The aim was to find the pressure at which ScTaO4 (Pc) attained a minimum direct gap of 3.556 eV within 0.030 eV. Calculations were performed with PBEsol in VASP. Only the settings 0, 3, 6 and 12 GPa were available for the calculations.

At 3 GPa, the initial run resulted in 3.142 eV.

The value so far was too low, so a second calculation was performed at 12 GPa to determine the direction. This gave 3.552 eV. This value fell within the tolerance, so the search was concluded after two runs.